Here it is shown how one of 11 crystals of three elements can be found with an effective hole mass within 0.1 mₑ of 0.5 mₑ. Each calculation is made with r2SCAN in the unnamed code and covers a single candidate. Before these calculations, the crystal structures had been relaxed with PBEsol. The table below gives the band gap for each candidate, as obtained in earlier calculations.

| candidate | structure | band gap (eV) |
|---|---|---|
| Zn3TeO6 | R3 | 1.877 |
| Hf3Si3N8 | P-6 | 2.788 |
| Ga5AsP4 | R3m | 1.618 |
| GaAlN2 | P3m1 | 3.214 |
| GaBiS3 | R3c | 1.071 |
| NbFeO4 | Cmmm | 1.352 |
| Mg3Zn2O5 | R-3m | 3.121 |
| Zr4HfO10 | R-3m | 3.955 |
| LuGaO3 | C2/m | 3.440 |
| Si8Ge3Sn | P1 | 0.638 |
| SrCa2F6 | P-3m1 | 7.819 |

Among crystals of three elements, a larger band gap has mostly been found together with a larger effective hole mass in earlier results. The search is guided by this rule.

The first candidate is GaAlN2, for which an effective hole mass of 0.7 mₑ is obtained. The result lies above the target. For this reason Hf3Si3N8 is taken next, as its band gap is smaller (2.788 eV). A value of 3.5 mₑ is obtained. For Hf3Si3N8, the result moved away from the target rather than towards it. It can be seen that band gap is not the only thing that matters. The search is therefore carried on. A smaller band gap should bring the value down, so Si8Ge3Sn is chosen, with 0.638 eV. Its result is 0.2 mₑ. By a linear estimate through the last two points, a band gap of about 0.833 eV would be needed. Of the candidates not yet calculated, GaBiS3 comes nearest, at 1.071 eV, and its result is 0.5 mₑ. Since the result is close enough to the target, 0.5 mₑ, this crystal is taken as the answer.